The goal here is to find, among 12 crystals of space group I4/mmm that contain oxygen, a crystal with a Young's modulus of 80.94 GPa, within 7.00 GPa. Each candidate is calculated separately with MACE-MPA-0 in MACE.

The mean nearest-neighbour distance of each candidate is known from earlier calculations and is listed below.

```
candidate      mean nearest-neighbour distance (Å)
Na12I2BrClO4                                2.5381
K5NaAu2O2                                   2.7265
Ba2CaGe4PbO12                               2.1030
Mg3Pb2As2O2                                 2.4924
BaO2                                        1.8904
Gd2AsO2                                     2.4744
La2PO2                                      2.5574
Ce2CuO4                                     2.1981
Ba4TiRuSn2O12                               2.2011
Ba4ZrTiSn2O12                               2.2295
Y2PdO4                                      2.1573
Ba2La2CuO6                                  2.2491
```

In earlier results for crystals of space group I4/mmm that contain oxygen, the mean nearest-neighbour distance and the Young's modulus mostly move in opposite directions, so a larger mean nearest-neighbour distance points to a lower Young's modulus. This guides the choice.

For BaO2, the first candidate, the calculated Young's modulus is 101.63 GPa.

The value lies above the target. We therefore choose a crystal with a larger mean nearest-neighbour distance, namely Ba2CaGe4PbO12 (2.1030 Å), which gives 236.15 GPa.

With Ba2CaGe4PbO12, the value moved away from the target. The rule of thumb does not hold here, which means the mean nearest-neighbour distance is not all that counts. We continue. Since the result is above the target, we look for a larger mean nearest-neighbour distance. La2PO2, at 2.5574 Å, gives 51.22 GPa.

From a linear estimate, a mean nearest-neighbour distance of about 2.4844 Å should hit the target. Of the remaining crystals, Mg3Pb2As2O2 is closest at 2.4924 Å, and its result is 79.40 GPa.

The search ends here, as this crystal matches what we were looking for.